### Tuning Si2GeO6 (C222) to a target band gap by way of the biaxial strain in the (010) plane

Target: a band gap of 6.523 eV for Si2GeO6 (C222), within 0.010 eV, to be reached by adjusting the biaxial strain in the (010) plane. Runs use HSE06@PBE in GPAW. Structures were relaxed beforehand with PBEsol. Possible settings: 0, +1, +2 and +3 % only.

Starting at 0 %: 6.572 eV.
First run at an end of the range: too high. Remaining settings all lie on one side, and +1 % is next, with 6.516 eV.
Close enough to 6.523 eV, and the search stops here.
Between the runs, exactly 6.523 eV corresponds to about +0.88 %.